Using UPET 0.3.1 with PET-OMAD-S, we vary the strain along [001] under uniaxial stress for Si7Ge3C4 (Cm) until its volume per atom comes to 13.930 Å³, within 0.010 Å³. Only the settings -1.5, 0, +1.5 and +3 % can be computed, and the search is restricted to them.

Starting from 0 %, the calculation returns 14.018 Å³. The value so far is too high. Since stretching a crystal usually gives it more volume, the next run moves to −1.5 %. It gives 13.937 Å³. The result is close enough to 13.930 Å³, and no further runs are needed.